### In-plane stress of Li8VO6 (R-3) as a function of biaxial strain in the (0001) plane

The question considered here is at which biaxial strain in the (0001) plane the in-plane stress of Li8VO6 (R-3) reaches 3.970 GPa, to within 0.400 GPa. It is answered by calculations with PBE in SIESTA. It should be understood that results can be obtained solely at -2, -1, +1 and +2 %.

A first calculation at +1 % yields 2.129 GPa.

The value obtained so far is too low. Since more stretching needs more tensile stress, the next run is made at +2 %, which gives 3.963 GPa.

It agrees with the target of 3.970 GPa within the tolerance, which concludes the search.